**Locating a required electron affinity among films with (11-20) faces that contain oxygen**

Exercise: which of 16 films with (11-20) faces that contain oxygen has an electron affinity of 2.55 eV, within 0.10 eV? The electron affinity is calculated with LDA in Quantum ESPRESSO 7.5, one candidate at a time.

Start from mean nearest-neighbour distance, known for each candidate from earlier calculations.

<table>
<tr><th>candidate</th><th>crystal structure</th><th>film</th><th>mean nearest-neighbour distance (Å)</th></tr>
<tr><td>LiAsO3(11-20)</td><td>R-3</td><td>7.2 Å</td><td>1.807</td></tr>
<tr><td>RbScO2(11-20)</td><td>R-3m</td><td>8.0 Å</td><td>2.205</td></tr>
<tr><td>AlGaO3(11-20)</td><td>R3c</td><td>9.7 Å</td><td>1.843</td></tr>
<tr><td>GaAgO2(11-20)</td><td>P3m1</td><td>6.2 Å</td><td>1.915</td></tr>
<tr><td>MgGaInO4(11-20)</td><td>R3m</td><td>8.3 Å</td><td>1.937</td></tr>
<tr><td>LiGaO2(11-20)</td><td>R-3m</td><td>5.8 Å</td><td>1.887</td></tr>
<tr><td>LiTaO3(11-20)</td><td>R3c</td><td>10.2 Å</td><td>1.884</td></tr>
<tr><td>LiNbO3(11-20)</td><td>R3c</td><td>7.6 Å</td><td>1.871</td></tr>
<tr><td>YCoO3(11-20)</td><td>R-3c</td><td>5.3 Å</td><td>1.913</td></tr>
<tr><td>ScAlO3(11-20)</td><td>R3c</td><td>10.1 Å</td><td>1.884</td></tr>
<tr><td>KScO2(11-20)</td><td>R-3m</td><td>7.9 Å</td><td>2.170</td></tr>
<tr><td>InGaZnO4(11-20)</td><td>R3m</td><td>6.6 Å</td><td>1.915</td></tr>
<tr><td>ZnCdO2(11-20)</td><td>R3m</td><td>5.0 Å</td><td>1.920</td></tr>
<tr><td>CaHfO2F2(11-20)</td><td>R3m</td><td>7.3 Å</td><td>2.052</td></tr>
<tr><td>Al2CO(11-20)</td><td>P-6m2</td><td>8.6 Å</td><td>1.920</td></tr>
<tr><td>NaNbO3(11-20)</td><td>R3c</td><td>5.4 Å</td><td>1.951</td></tr>
</table>

Guide: in earlier results for films with (11-20) faces that contain oxygen, the electron affinity is mostly smaller where the mean nearest-neighbour distance is larger.

First, LiNbO3(11-20). Its electron affinity comes out as 4.74 eV.

Too high, so the next pick has a larger mean nearest-neighbour distance: CaHfO2F2(11-20), 2.052 Å, giving 1.62 eV.

By a straight line through the last two points, the target needs a mean nearest-neighbour distance near 1.998 Å. NaNbO3(11-20), with 1.951 Å, is closest among the rest and yields 2.56 eV.

This crystal meets the tolerance and ends the search.